Which biaxial strain in the (100) plane puts the mean nearest-neighbour distance of AlAg2Pt2As (P4mm) at 2.548 Å, within 0.001 Å? Calculations with PBEsol in SIESTA 5.4.2 settle it. Runs are only available at -1, -0.5, 0, +0.5 and +1 %.

Starting at +1 %: 2.567 Å. Stretching a crystal usually moves its atoms apart. With the current value too high, that points to +0.5 %, and the run there gives 2.565 Å. That moved the right way but too little. At 0 % I get 2.562 Å. Not far enough yet. Going further, to -1 %, gives 2.548 Å. Close enough to 2.548 Å, so that ends the search after four runs.